The aim here is to find the biaxial strain in its plane at which TaS2 (single layer) has a density of states near the Fermi level of 0.60 states/eV per atom, give or take 0.01 states/eV per atom, using calculations with PBE in GPAW 26.7.0. Only certain settings are open to the calculations here, namely 0, +1, +2 and +4 %.

The first run, at +1 %, gives 0.54 states/eV per atom. The result lies below the target. To learn which way to move, we need a second point, so the next run is at +4 %. It comes out at 0.64 states/eV per atom.

Drawing a straight line through the two most recent results puts the target near +2.8 %. We run at +2 %, the closest setting on offer, and get 0.57 states/eV per atom. No setting meets the target of 0.60 states/eV per atom. It lies between the values for the adjacent settings +2 % and +4 %, and both fall outside the tolerance. +2 % comes closest, with 0.57 states/eV per atom. A simple linear interpolation puts the crossing point at around +2.9 %.